A target effective electron mass among crystals of three elements

We seek a crystal among 11 crystals of three elements with an effective electron mass of 0.188 mₑ, within 0.040 mₑ. The effective electron mass is computed for one candidate at a time. The calculations use TASK in GPAW 26.7.0. The crystal structures were relaxed beforehand with HSE06. The band gaps below are taken from earlier calculations, one per candidate.

```json
[
  {"candidate": "LiAsSe2 (R3m)", "band gap (eV)": 1.22},
  {"candidate": "MgMnF6 (Fm-3m)", "band gap (eV)": 2.85},
  {"candidate": "YAgS2 (P-42_1m)", "band gap (eV)": 2.24},
  {"candidate": "SrSiO3 (cubic perovskite)", "band gap (eV)": 5.26},
  {"candidate": "GePbTe2 (Pm)", "band gap (eV)": 1.25},
  {"candidate": "GaCuSe2 (I-42d)", "band gap (eV)": 1.01},
  {"candidate": "Sr3PbO4 (Pm-3m)", "band gap (eV)": 2.47},
  {"candidate": "GaInS2 (R3m)", "band gap (eV)": 1.26},
  {"candidate": "GePb3Te4 (R3m)", "band gap (eV)": 1.51},
  {"candidate": "ScAgS2 (I-42d)", "band gap (eV)": 2.61},
  {"candidate": "Mg2TeS (Cm)", "band gap (eV)": 4.08}
]
```

Among crystals of three elements, a larger band gap mostly goes with a larger effective electron mass. Earlier results show this. We use it to pick the next candidate. The first calculation is for Mg2TeS. It yields 0.399 mₑ. Too high. The next candidate needs a smaller band gap. We take MgMnF6, at 2.85 eV. The result is 1.473 mₑ. The value for MgMnF6 moved further from the target. The tendency with band gap does not hold here. The search proceeds. Since the value is too high, GaCuSe2 is calculated next for its smaller band gap of 1.01 eV. The result is 0.125 mₑ. A linear estimate asks for a band gap of about 1.10 eV. Of the remaining crystals, LiAsSe2 is nearest, with 1.22 eV. This gives 0.222 mₑ. 0.222 mₑ is close enough to 0.188 mₑ. So LiAsSe2 is the answer, found after four runs.